### Biaxial strain in the (010) plane as a control on the density of NiPdGe2 (P2_1/m)

For NiPdGe2 (P2_1/m), the question is which biaxial strain in the (010) plane yields a density of 8.83 g/cm³ within 0.01 g/cm³. Calculations with PET-OMAD-S, carried out in UPET, provide the answer. No settings other than 0, +1.5, +3 and +4.5 % were considered in the runs.

We begin at 0 %, where the calculation yields 8.88 g/cm³.

The current value is too high, and the physics offers a clear guide here: stretching a crystal usually lowers its density. Following this, the search turns to +3 %, where the value is 8.78 g/cm³.

A linear estimate from the last two results places the target near +1.5 %. We therefore run at +1.5 %, the closest available setting, and obtain 8.83 g/cm³.

The value falls within the tolerance, and the search stops here, having used three runs.

Taken together, the runs described above are shown in the table that follows, in the order they were completed.

```
strain (%),density (g/cm³)
0,8.88
3,8.78
1.5,8.83
```